At which strain along [110] under uniaxial stress does Si (I4_1/amd) have a volume per atom of 14.82 Å³, within 0.02 Å³? To find out, we run PBEsol calculations in VASP at several settings. Calculations are available only at -2.4, -1.2, 0, +1.2 and +2.4 %, so the answer has to be chosen from among these settings.

The first run, at 0 %, gives 15.04 Å³. As the value we have is too high, we use the fact that stretching a crystal usually gives it more volume to decide where to go next. This points to -1.2 %, for which the calculation gives 14.94 Å³. A straight line through the last two runs reaches the target at about -2.6 %. The nearest available setting is -2.4 %, which gives 14.82 Å³. With this result inside the tolerance, the search is finished.